### Search among crystals that contain magnesium for a given shear modulus

Which of 9 crystals that contain magnesium comes to a shear modulus of 56.29 GPa, within 2.00 GPa? Calculations with LDA in VASP 6.6.1, made one candidate at a time, answer this.

Earlier calculations give the formation energy for every candidate, as shown below.

\begin{tabular}{lrr}
\hline
candidate & structure & formation energy (eV/atom) \\
\hline
Y3Mg2Tl & P-3m1 & -0.2660 \\
MgZnGe2As4 & I-4 & -0.1723 \\
Mg6SiTe2C & Fm-3m & -0.2771 \\
MgTiO3 & R-3 & -3.3811 \\
Mg2Pb & antifluorite & -0.0877 \\
Mg2Ni & I4/mcm & -0.1749 \\
MgHf2ZnO6 & R3 & -3.2804 \\
Mg5SeS4 & I4/mmm & -1.5322 \\
Mg2GaAgTe4 & I-42m & -0.5089 \\
\hline
\end{tabular}

For crystals that contain magnesium, earlier results indicate that the shear modulus is mostly lower where the formation energy is higher. I chose the candidates accordingly. I began with Mg6SiTe2C, which gave 35.56 GPa. To bring the value up, I chose Mg5SeS4, whose formation energy is lower at -1.5322 eV/atom. Its result was 55.62 GPa. That places the crystal within the tolerance, and the search among the candidates ended there.